Among 15 crystals of space group Fm-3m, we want one with a density of states near the Fermi level of 0.52 states/eV per atom, give or take 0.04 states/eV per atom. The calculations use PBE in SIESTA 5.4.2 and treat one candidate per run. We start from the volume per atom of the candidates, taken from earlier calculations and collected in the table below.

| candidate | volume per atom (Å³) |
|---|---|
| Zn3Au | 15.09 |
| LaH3 | 10.84 |
| BaSr3 | 52.93 |
| Ba2TiRuO6 | 13.06 |
| Li3Hg | 16.62 |
| Cu3Sn | 14.59 |
| Cu3Ru | 12.69 |
| Sr2CuWSe6 | 25.84 |
| Ca3Cd | 32.38 |
| W3Mo | 16.09 |
| Ag3Mo | 17.28 |
| Li3In | 18.48 |
| Li3Mg | 20.14 |
| K2TaCl6 | 26.98 |
| Li3Pb | 18.98 |

Earlier results for crystals of space group Fm-3m show that those with a larger volume per atom mostly have a higher density of states near the Fermi level. This guides which candidate to try next.

Our first calculation, for Sr2CuWSe6, gives a density of states near the Fermi level of 0.67 states/eV per atom.

That is too high, so the next candidate has a smaller volume per atom: Li3Mg, with 20.14 Å³. It gives 0.54 states/eV per atom.

This crystal therefore meets the target of 0.52 states/eV per atom, and the search is complete after two runs.